### Crystals of space group C2/m: search for a crystal with the required formation energy

Which of 13 crystals of space group C2/m has a formation energy of -0.56 eV/atom, within 0.10 eV/atom? Candidates were calculated one at a time using HSE06 in the unnamed code. The mean atomic mass was known for each candidate in advance:

| candidate | mean atomic mass (u) |
|---|---|
| NiCuAu2Sn4 | 124 |
| SrCa4O5 | 33 |
| CdPb5S6 | 112 |
| Zn6Se5S | 68 |
| Y2ScCu3O6 | 42 |
| Fe2Ni4Pt3 | 104 |
| MgP2O6 | 20 |
| TiAl5 | 30 |
| MnRu5Sn6 | 106 |
| MgV2O6 | 25 |
| MgSb2O6 | 40 |
| NbW4Mo | 154 |
| GdGaO3 | 55 |

The candidates were ordered using a trend found in earlier results for crystals of space group C2/m: those with a higher mean atomic mass mostly had a higher formation energy.

The initial candidate, Y2ScCu3O6, yielded a formation energy of -2.53 eV/atom. The value was below the target. NiCuAu2Sn4 followed, with a higher mean atomic mass of 124 u, and yielded -0.17 eV/atom. By linear estimate, the target corresponded to a mean atomic mass of about 110 u. CdPb5S6 was the closest remaining match at 112 u and gave -0.57 eV/atom. This crystal matched the requirement, and the search ended after three runs.